### Screening crystals that contain antimony for a chosen minimum optical phonon frequency

We search 16 crystals that contain antimony for a minimum optical phonon frequency of 72.56 cm⁻¹, within 2.00 cm⁻¹, calculating one candidate after another with LDA in SIESTA. Here is the volume per atom of each candidate, as found in earlier calculations.

<table>
<tr><th>candidate</th><th>structure</th><th>volume per atom (Å³)</th></tr>
<tr><td>GaAlSb2</td><td>C2/m</td><td>22.7</td></tr>
<tr><td>Al2Ga2SbN3</td><td>Cm</td><td>16.3</td></tr>
<tr><td>Sb2TeSe2</td><td>R-3m</td><td>27.3</td></tr>
<tr><td>InSbS3</td><td>R3m</td><td>22.2</td></tr>
<tr><td>Mg2SbBr</td><td>R3m</td><td>31.3</td></tr>
<tr><td>In3SbP2</td><td>I-4m2</td><td>27.9</td></tr>
<tr><td>Na6BiSb</td><td>P-6m2</td><td>28.1</td></tr>
<tr><td>AlGaSbAs</td><td>P3m1</td><td>25.4</td></tr>
<tr><td>Ga2InSb3</td><td>P3m1</td><td>30.1</td></tr>
<tr><td>TaSbC2</td><td>R3m</td><td>18.0</td></tr>
<tr><td>AlTlSb2</td><td>P-4m2</td><td>32.2</td></tr>
<tr><td>ScPtSb</td><td>half-Heusler</td><td>20.6</td></tr>
<tr><td>AlIn2SbP2</td><td>I-4m2</td><td>25.9</td></tr>
<tr><td>Al2SbP</td><td>R3m</td><td>24.3</td></tr>
<tr><td>Al2GaSb2As</td><td>P3m1</td><td>26.5</td></tr>
<tr><td>Al2SbAs</td><td>P-4m2</td><td>25.6</td></tr>
</table>

The choice follows a trend seen for crystals that contain antimony. Earlier results show that a larger volume per atom mostly comes with a lower minimum optical phonon frequency.

1. For GaAlSb2, the first candidate, the minimum optical phonon frequency is 42.84 cm⁻¹.
2. Too low, which points to a smaller volume per atom. TaSbC2, at 18.0 Å³, gives 71.88 cm⁻¹.

That is close enough to 72.56 cm⁻¹. This crystal is the answer, and the search took two runs.